A minimum direct gap of 2.586 eV, within 0.020 eV, was sought for MgTaNbO6 (P-42_1m) by varying the biaxial strain in the (001) plane. All runs were performed with PBEsol in Quantum ESPRESSO. Results can be obtained at -3.6, -2.4, -1.2 and 0 %, and at no other settings.

The calculation at 0 %, the first of the series, gave 2.484 eV.

Since the first run, at the outermost setting, gave too low a value, only one direction was left open. Accordingly, -2.4 % was examined next, and 2.696 eV was obtained.

A straight line through the last two runs reaches the target at about -1.2 %. The nearest available setting, -1.2 %, gave 2.578 eV.

This result is within the tolerance, so the search was concluded.

The calculations described above are collected in the table that follows, in the order in which they were made.

```
strain (%)  minimum direct gap (eV)
0                             2.484
-2.4                          2.696
-1.2                          2.578
```